### Finding the biaxial strain in the (010) plane that gives Si2GeN4 (Cc) the volume per atom we want

So, for Si2GeN4 (Cc): which biaxial strain in the (010) plane brings its volume per atom to 10.551 Å³, to within 0.010 Å³? We'll work it out with PBE, using GPAW. We can only run it at -1, -0.5, 0, +0.5 and +1 %, so those are the settings to pick from.

We start at 0 % and get 10.450 Å³. We know that stretching a crystal usually gives it more volume. With the current value too low, the sensible next step is +1 %, and that gives 10.599 Å³. A straight line through the last two runs hits the target at about +0.68 %. The nearest setting we can use is +0.5 %, which gives 10.525 Å³. Neither +0.5 % nor +1 % gets within the tolerance of the target, even though 10.551 Å³ falls between their results and there is no setting in between. Of the two, +0.5 % comes closest, at 10.525 Å³. Drawing a line between them, we'd expect to reach the target near +0.68 %.